The question is which of 13 crystals that contain sodium has a Debye temperature of 152.0 K, within 7.0 K. The Debye temperature is calculated with PBEsol in GPAW 26.7.0, one candidate at a time.

The candidates are listed below together with their known mean atomic masses.

| candidate | structure | mean atomic mass (u) |
|---|---|---|
| Na3AsS4 | I-43m | 34 |
| NaLi5Sb2 | P3m1 | 38 |
| Na3Bi | P6_3/mmc | 69 |
| Na2Se | antifluorite | 42 |
| NaHgSb | P6_3/mmc | 115 |
| K5Na3S4 | P-43m | 33 |
| KNaSe | P4/nmm | 47 |
| NaInTe2 | R-3m | 98 |
| NaCl | rock salt | 29 |
| Na2CdSe2 | Ibam | 63 |
| NaAuSe | P6_3/mmc | 100 |
| K2NaScF6 | Fm-3m | 26 |
| Na2Ag2TeSe | P4mm | 78 |

The choice was guided by earlier results for crystals that contain sodium, in which a higher mean atomic mass usually accompanied a lower Debye temperature.

The first candidate is NaLi5Sb2, whose Debye temperature comes out as 315.2 K.

As the value is above the target, NaAuSe is chosen next for its higher mean atomic mass of 100 u, and it gives 147.6 K.

Its result meets the target of 152.0 K within the tolerance, which identifies it as the crystal sought.